The question here is simple: which biaxial strain in the (100) plane gives Ga8Se5S3 (Cm) a volume per atom of 22.32 Å³, to within 0.06 Å³? We answer it step by step with PBE+D3(BJ) calculations in GPAW 26.7.0. Each calculation has to use one of the settings listed here: -3.6, -2.4, -1.2 and 0 %.

At 0 %, the first run comes out at 23.46 Å³.

With the value currently too high, we can use the fact that stretching a crystal usually gives it more volume. This points us to −2.4 %, which gives 22.69 Å³.

A straight line through the last two runs reaches the target at about −3.6 %. The nearest setting available is −3.6 %, which gives 22.29 Å³.

This is near enough to 22.32 Å³, so we stop after three runs.

For reference, here are all of the runs from this example, in the order we made them.

| strain (%) | volume per atom (Å³) |
|---|---|
| 0 | 23.46 |
| −2.4 | 22.69 |
| −3.6 | 22.29 |